### Young's modulus of KF (rock salt) as a function of share of F replaced by H

Search over share of F replaced by H for KF (rock salt). Goal: Young's modulus = 42 GPa within 1 GPa. Runs: PBEsol, Quantum ESPRESSO. Runs are available only at 0, 25, 50, 75 and 100 %.

First run at 75 % gives 32 GPa.
Low by more than the tolerance. Second point at 50 %: 37 GPa.
A line through the last two results gives about 25 %. Nearest setting is 25 %, result 42 GPa.
This is within the tolerance around the target of 42 GPa, so the search ends here after three runs.